## Screening crystals of space group P-42_1m for a given minimum optical phonon frequency

Which of the 9 crystals of space group P-42_1m has a minimum optical phonon frequency within 2.0 cm⁻¹ of 67.7 cm⁻¹? I calculated the candidates in turn with SevenNet-0, using SevenNet.

From earlier calculations, the bulk modulus is already available for all candidates:

| candidate | bulk modulus (GPa) |
|---|---|
| HfGeO4 | 197.49 |
| Y2Si3As4O3 | 57.33 |
| MgAs2O6 | 143.78 |
| MgTa2O6 | 165.10 |
| MgSb2O6 | 147.17 |
| PtIrO4 | 236.42 |
| TiRuO4 | 223.44 |
| TiSiO4 | 243.70 |
| Y2Si3P4O3 | 80.44 |

Among crystals of space group P-42_1m, a higher bulk modulus has generally gone together with a higher minimum optical phonon frequency in earlier results. The selection here is guided accordingly. For the first candidate, Y2Si3As4O3, the minimum optical phonon frequency comes out as 51.2 cm⁻¹. Too low, so Y2Si3P4O3 was next, as its bulk modulus of 80.44 GPa is higher. The result was 67.3 cm⁻¹. This crystal is accordingly the one that was being looked for, and no further candidates need to be examined.